The aim was to find which of 9 point defects in crystals that contain tin had a maximum gap near the Fermi level of 1.193 eV, within 0.070 eV. The maximum gap near the Fermi level was calculated with GFN1-xTB in tblite, one candidate at a time. The following table gives the distance to the site's neighbours of the candidates, as found in earlier calculations.

| candidate | crystal structure | defect | mean distance to neighbours (Å) |
|---|---|---|---|
| Si5SnC6 | P3m1 | 5% Ga | 2.09 |
| Si4Ge5Sn | Cm | Ga-doped, cell of 30 atoms | 2.54 |
| Si7Ge8Sn | Cm | Al-doped, cell of 32 atoms | 2.49 |
| Si3Ge6Sn | Cm | As-doped, cell of 30 atoms | 2.50 |
| Si4SnC5 | I-4m2 | As-doped, cell of 50 atoms | 2.27 |
| Si3SnC4 | P-43m | Bi-doped, cell of 64 atoms | 2.16 |
| Si7SnC8 | Cm | N-doped, cell of 32 atoms | 1.96 |
| Si6SnC7 | R3m | 4.76% P | 2.24 |
| Si5Ge6Sn | C2 | Sb-doped, cell of 48 atoms | 2.67 |

Since earlier results for point defects in crystals that contain tin had mostly paired a larger distance to the site's neighbours with a smaller maximum gap near the Fermi level, this relation was used to pick the next candidate. As-doped Si3Ge6Sn was calculated first and gave 0.217 eV. The value lay below the target. Si6SnC7 with 4.76% P, with a smaller distance to the site's neighbours of 2.24 Å, was calculated next and gave 1.239 eV. This crystal was the one sought, and no further candidates were examined.